The exercise asked which of 9 crystals of space group Imm2 that contain arsenic had a longitudinal speed of sound of 4.662 km/s, within 0.080 km/s. The longitudinal speed of sound was calculated with PET-MAD-S 1.6 in UPET, one candidate at a time. Each candidate's mean nearest-neighbour distance had been calculated earlier. The values were as follows.

| candidate | mean nearest-neighbour distance (Å) |
|---|---|
| Al3As2P | 2.4051 |
| In3As2P | 2.5864 |
| Ba4Cu4SbAsP2 | 2.7666 |
| Al3AsPN | 2.1866 |
| In3AsPN | 2.4030 |
| Ga5As4P | 2.4197 |
| Ga3As2P | 2.3954 |
| AlGa3InAs5 | 2.4801 |
| Ga3AsN2 | 2.0466 |

For crystals of space group Imm2 that contain arsenic, earlier results indicated that a larger mean nearest-neighbour distance mostly went with a lower longitudinal speed of sound. We used this to choose among the candidates. The search started with Ba4Cu4SbAsP2. Its longitudinal speed of sound was 4.107 km/s. The last value fell short of the target, so AlGa3InAs5, with its smaller mean nearest-neighbour distance of 2.4801 Å, was calculated next, giving 4.717 km/s. With the value inside the tolerance around the target of 4.662 km/s, this crystal was the answer, found after two runs.